Our goal is an elastic constant C33 of 115 GPa, within 7 GPa, among 12 crystals that contain phosphorus. We run PET-OMat-S in UPET on one candidate at a time.

We start from the mean nearest-neighbour distance of each candidate, which earlier calculations provide. The table shows the values.

| candidate | structure | mean nearest-neighbour distance (Å) |
|---|---|---|
| Ta2VP3 | P-6 | 2.4187 |
| Ti4NiP | P4/mcc | 2.5290 |
| CaLi3MnP3 | R-3 | 2.3812 |
| InBAsP | R3m | 2.1556 |
| Al2B2P3N | P3m1 | 1.9330 |
| Mg4PbSb2P2 | P4/mmm | 2.7073 |
| Ba2Pd4Si3P | P4mm | 2.7014 |
| AlIn4As2P3 | R3m | 2.5531 |
| Ga7As5P2 | R3m | 2.4424 |
| GaInP2 | P3m1 | 2.4369 |
| ScTaSbP | P-6m2 | 2.6212 |
| Mn2P | I4/mcm | 2.3137 |

Earlier results for crystals that contain phosphorus show that those with a larger mean nearest-neighbour distance mostly have a lower elastic constant C33. We use this to guide the choice. We start with Ga7As5P2, which gives 134 GPa. To bring the result down, we choose Ti4NiP, whose mean nearest-neighbour distance of 2.5290 Å is larger. Its result is 239 GPa. The result for Ti4NiP breaks the rule of thumb, a reminder that the mean nearest-neighbour distance is not the only factor. The search continues. We are above the target. The next crystal, Mg4PbSb2P2, has a larger mean nearest-neighbour distance (2.7073 Å) and gives 50 GPa. The last two results give a linear estimate of about 2.6460 Å for the mean nearest-neighbour distance. Of the crystals still left, ScTaSbP is closest at 2.6212 Å. Its result is 152 GPa. A linear estimate from the last two results points to a mean nearest-neighbour distance of roughly 2.6524 Å. The closest candidate left is Ba2Pd4Si3P, at 2.7014 Å, which gives 112 GPa. With this result, the crystal we were after has been found.